The question addressed is which of 16 crystals that contain fluorine has a band gap of 1.3 eV, within 0.3 eV. The band gap is calculated one candidate at a time with r2SCAN in the unnamed plane-wave code.

The volume per atom of each candidate, as known from earlier calculations, is listed in the following table.

```
candidate                  volume per atom (Å³)
CsTlF4 (Pbcm)                              19.8
KF (NiAs type)                             18.8
NaPbF3 (cubic perovskite)                  21.7
NaF (P6_3/mmc)                             14.7
K2TiF6 (P-3m1)                             14.4
TlPbF3 (cubic perovskite)                  21.8
K3OF (Pm-3m)                               25.9
SnF3 (Fm-3m)                               20.6
BaMgAsF (P4/nmm)                           23.2
BaZnPF (P4/nmm)                            20.4
H7NF4 (R3c)                                 8.3
NaHgF3 (cubic perovskite)                  18.2
BaMgSbF (P4/nmm)                           26.1
KNaF2 (R-3m)                               15.2
CaCdF4 (R-3m)                              13.2
CaH2F4 (Fddd)                              10.5
```

For crystals that contain fluorine, it is known from earlier results that a larger volume per atom mostly goes with a smaller band gap. Candidates are chosen with this in mind.

A first calculation was made for CsTlF4, giving 3.4 eV.

The last result lies above the target, which points to a crystal with a larger volume per atom. BaMgAsF, at 23.2 Å³, produces 2.0 eV.

The linear estimate based on the last two results is a volume per atom of about 24.9 Å³. Since K3OF, with 25.9 Å³, comes nearest among the remaining candidates, it was chosen, and 1.2 eV was found.

Since this crystal meets the target, it is taken as the result of the search, which required three runs.